The density of Sr2TiMnO6 (P4/mmm) as a function of biaxial strain in the (001) plane

For Sr2TiMnO6 (P4/mmm), which biaxial strain in the (001) plane brings the density to 5.36 g/cm³, give or take 0.01 g/cm³? We find out by running PBEsol in VASP 6.6.1. Calculations can be done at -1.6, -0.8, 0, +0.8 and +1.6 % and at no other settings.

A first run at -0.8 % comes out at 5.54 g/cm³. The current value is too high. From physics, stretching a crystal usually lowers its density, so the search moves on to +0.8 %. The result is 5.42 g/cm³. A straight line through the last two runs reaches the target at about +1.60 %. The nearest available setting is +1.6 %, and it gives 5.36 g/cm³. That meets the target, so we stop after three runs.